Crystals that contain nitrogen screened by band gap

With PBEsol in VASP, 17 crystals that contain nitrogen are calculated one at a time until a band gap within 0.100 eV of 1.040 eV is found.

The candidates with their known mean atomic mass are as follows.

```
candidate    structure  mean atomic mass (u)
SrZrN2            R-3m                    52
TiMo4N5           R-3m                    50
Hf3Sn3N8           P-6                    72
AlGa2As3N6          Cm                    40
RbCSN             Pbcm                    36
Si3N4            Fd-3m                    20
ZrHfCrN3          I4mm                    61
ZrSi2N4         P2_1/m                    29
SiGeSnN4    I2_12_12_1                    39
Co4OsN4          P-43m                    54
SiGeSn2N4           Cm                    49
Y2Sc5InN8       P4/mmm                    39
Hf3AlN2           Immm                    98
TaN            WC type                    97
ZrHfN2          P4/mmm                    74
Al2Ga3BN6           Cm                    30
WN              P6_3mc                    99
```

Earlier work on crystals that contain nitrogen shows that a higher mean atomic mass is mostly found together with a smaller band gap, and this is used to direct the search.

Candidate 1: Si3N4. Result: 3.277 eV. Since the value lies above the target, ZrHfCrN3 is chosen for its higher mean atomic mass of 61 u. Its result is 0.000 eV. Joining the two latest results by a straight line places the target near a mean atomic mass of 48 u. SiGeSn2N4, with 49 u, is the nearest remaining candidate and yields 0.635 eV. Linear estimate from the last two results: a mean atomic mass of about 41 u. The closest candidate left is AlGa2As3N6, at 40 u, which gives 1.071 eV. The crystal sought has thus been found, and the search is complete.